## Searching crystals of space group R3m that contain sulfur for a chosen maximum zone-centre phonon frequency without LO shift

Among 11 crystals of space group R3m that contain sulfur, which has a maximum zone-centre phonon frequency without LO shift of 588.72 cm⁻¹? We accept a deviation of 10.00 cm⁻¹. The maximum zone-centre phonon frequency without LO shift comes from SevenNet-l3i5+D3(BJ) calculations in SevenNet, one candidate at a time. The table below shows the bulk modulus of each candidate, as found in earlier calculations.

```
candidate    bulk modulus (GPa)
Zn4CdS5                   72.63
BaSrSO                    57.23
CeZrS2O2                  46.62
BiSb3S6                   46.17
Cd3Hg4Se3S4               53.08
Al2CS                    112.35
Mg4Cd3Se3S4               53.08
Ga2CS                    107.02
MgZn3HgS5                 67.54
WS2                       64.38
In2CS                     76.28
```

In crystals of space group R3m that contain sulfur, a higher bulk modulus tends to come with a higher maximum zone-centre phonon frequency without LO shift. Earlier results show this, and it steers the next pick.

First comes BiSb3S6, with a result of 287.60 cm⁻¹. This lies below the target. We move to a higher bulk modulus and pick In2CS (76.28 GPa). It gives 591.89 cm⁻¹. This is the crystal we looked for.